# Finding the share of Cd replaced by Zn that sets the lattice parameter c of BaCd (CsCl type)

For BaCd (CsCl type), the lattice parameter c should be 6.987 Å, within 0.020 Å. Which share of Cd replaced by Zn gives this? PET-OMAD-S calculations in UPET are used to find out. The choice of setting is limited to 0, 33.3, 66.7 and 100 %.

At 0 %, the first run gives 7.191 Å. The first value was too high, and it came from an end setting. Only one direction is open. The next run uses 33.3 % and gives 7.119 Å. The last two runs give a straight line. It reaches the target at about 94 %. We run at 100 %, the nearest setting, and get 6.925 Å. From the last two runs, a straight line puts the target at about 79 %. The nearest setting is 66.7 %. There we get 7.033 Å. The target 6.987 Å lies between the results for 66.7 % and 100 %. Neither result is within the tolerance. The closest is 66.7 %, with 7.033 Å. A straight line between the two results reaches the target at about 81 %.